The task is to identify, from 11 crystals that contain indium, a crystal whose minimum direct gap equals 1.2 eV within 0.1 eV. I proceed candidate by candidate, calculating the minimum direct gap with PBEsol in Elk 10.4.9. Before these calculations, I relaxed the structures with a different method, r2SCAN.

The table below gives the mean atomic mass of every candidate, which was known before the search began.

```
candidate   structure  mean atomic mass (u)
InO            I4/mmm                 65.41
InBAsP         Pmn2_1                 57.88
Al3InSbP3        Pmm2                 51.31
InAgAsCl         P3m1                 83.27
In2O3             R-3                 55.53
Sc2AlIn3N6       P2/m                 45.45
InAlSb2          P3m1                 96.33
InP          wurtzite                 72.90
ScGa2In3N6       C2/m                 51.08
InAgO2           R-3m                 63.67
LiInSe2          R-3m                 69.93
```

My choice is guided by earlier results for crystals that contain indium, in which those with a higher mean atomic mass mostly show a smaller minimum direct gap.

1. The search starts with InAgO2. Its minimum direct gap is 1.0 eV.
2. As the value is too low, I went on to InBAsP, whose mean atomic mass of 57.88 u is lower. The calculation gives 0.2 eV.
3. Contrary to expectation, InBAsP moves the result away from the target. The mean atomic mass is thus only a partial guide, but I keep to the search. As the value is too low, I went on to Sc2AlIn3N6, whose mean atomic mass of 45.45 u is lower. The calculation gives 1.1 eV.

With this, I have found the crystal sought. The search took three runs.